Setting the share of S replaced by Se to obtain a given volume per atom for FeCo8S8 (Fm-3m)

We ask at which share of S replaced by Se the volume per atom of FeCo8S8 (Fm-3m) reaches 15.309 Å³ within 0.100 Å³, and answer this with PBEsol calculations in GPAW 26.7.0. We compute this quantity only at 0, 37.5, 50, 75 and 100 %.

The first run, at 37.5 %, gives 14.121 Å³. A second run at 50 % gives 14.339 Å³. It is needed because the first value is too low and one run does not show which way to move. Since the step points in the right direction but is too small, the next run is at 100 %. It yields 15.363 Å³. This run satisfies the tolerance and completes the search. The runs, interpolated, reach precisely 15.309 Å³ at approximately 97.4 %.